The aim was to find which of 10 crystals that contain indium had a longitudinal speed of sound of 5.7 km/s, within 0.1 km/s. The longitudinal speed of sound was calculated for one candidate at a time with MACE-MPA-0 in MACE 0.3.16. For each candidate, the mean nearest-neighbour distance from earlier calculations is given here.

| candidate | structure | mean nearest-neighbour distance (Å) |
|---|---|---|
| InBP2 | P-4m2 | 2.18 |
| Al5InAs5P | Cm | 2.46 |
| Ga2In2SbAs2P | Pmm2 | 2.53 |
| ZnIn4CdO8 | F-43m | 2.15 |
| Ba10Al10InSb | Pmm2 | 3.18 |
| Al2Ga3InSb6 | P3m1 | 2.70 |
| Al2Ga2InAsP4 | Cm | 2.41 |
| ScAl2InSe6 | R3 | 2.60 |
| In4SbAsN2 | Pmm2 | 2.36 |
| Y2GaInO6 | P-6m2 | 2.08 |

Among crystals that contain indium, a larger mean nearest-neighbour distance mostly went with a lower longitudinal speed of sound in earlier results, and the search made use of this. Y2GaInO6 was taken as the first candidate. Its longitudinal speed of sound was 6.6 km/s. Being too high, this pointed to a crystal with a larger mean nearest-neighbour distance. The choice was Al2Ga2InAsP4, with 2.41 Å, and it gave 6.0 km/s. A linear estimate from the last two results placed the target near a mean nearest-neighbour distance of 2.58 Å. The closest remaining candidate was ScAl2InSe6, at 2.60 Å, which gave 4.3 km/s. A straight line through the last two results put the target at a mean nearest-neighbour distance of about 2.44 Å. Of the crystals left, Al5InAs5P came nearest (2.46 Å), and it gave 5.7 km/s. This crystal satisfied the target within the tolerance, and no further candidates were checked.